Which strain along [100] under uniaxial stress gives Nb2Se3 (P2_1/m) the wanted uniaxial stress

For Nb2Se3 (P2_1/m), the strain along [100] under uniaxial stress is varied until the uniaxial stress reaches 0.9 GPa, within 0.2 GPa. Each value comes from PBE in the unnamed code. Only the settings -2.4, -1.2, +1.2 and +2.4 % are available for runs.

The search begins at +2.4 %, with a result of 1.6 GPa. The current result is too high, and more stretching needs more tensile stress. The search therefore moves to -1.2 % and obtains -1.1 GPa. A straight line through the last two runs reaches the target at about +1.5 %. The nearest available setting is +1.2 %, which gives 0.9 GPa. That is close enough to the target of 0.9 GPa, and no further runs are needed.